# A chosen electron affinity sought among sheets that contain selenium

Sought among 9 sheets that contain selenium: an electron affinity of 3.4 eV, within 0.1 eV. Candidates are calculated one at a time with PBE in GPAW. Prior structure relaxation: PBE+D3(BJ).

The band gap of the candidates, from earlier calculations:

```json
[
  {"candidate": "WSe2", "form": "single layer", "band gap (eV)": 1.64},
  {"candidate": "Sc2CdSe4", "form": "parallel, Se over Sc", "band gap (eV)": 1.32},
  {"candidate": "SnSe2", "form": "3 layers", "band gap (eV)": 0.66},
  {"candidate": "MoSe2", "form": "2 layers", "band gap (eV)": 1.09},
  {"candidate": "GeSn2Se6", "form": "2 layers", "band gap (eV)": 0.36},
  {"candidate": "BiSbSe2I2", "form": "2 layers", "band gap (eV)": 1.40},
  {"candidate": "W2TeSe3", "form": "2 layers", "band gap (eV)": 1.02},
  {"candidate": "InSe", "form": "2 layers", "band gap (eV)": 1.11},
  {"candidate": "ZrHf3Se4S4", "form": "2 layers", "band gap (eV)": 0.50}
]
```

Previous results for sheets that contain selenium mostly pair a larger band gap with a smaller electron affinity, and candidates are chosen accordingly.

Starting with GeSn2Se6: electron affinity 5.4 eV. The result is too high, which points to a larger band gap. The next candidate is therefore WSe2, with a band gap of 1.64 eV, and it gives 3.4 eV. This crystal is the one looked for, and the search ends here.